We want to find the pressure at which the change in volume per atom of AgPbBrO (P4/nmm) reaches -4.17 %, within 0.40 %. To answer this, we run calculations with rVV10 in the unnamed plane-wave code. We can only run the calculations at 1, 2, 3 and 4 GPa.

We start at 3 GPa and obtain -10.57 %.

The result falls short of the target. To find the direction, we need a second run, and at 1 GPa it gives -4.31 %. Since the value is within the tolerance, the search ends.